The task: find the pressure at which Mg3ZnO4 (Pm-3m) has an electronic permittivity of 3.57, give or take 0.01. Each trial is an LDA calculation run in the unnamed code. The available settings are limited to 0, 5, 10, 15 and 20 GPa.

Our first try is at 0 GPa, and it comes out at 3.70. We began at one end of the range and got a value above the target. The search can only continue in one direction now. Trying 10 GPa gives 3.62. A straight line through the last two runs reaches the target at about 16.3 GPa. The nearest available setting is 15 GPa, and it gives 3.59. Using a linear estimate through the last two points gives about 18.3 GPa. The nearest setting is 20 GPa, and there the value is 3.56. This is within the tolerance, so the search ends here.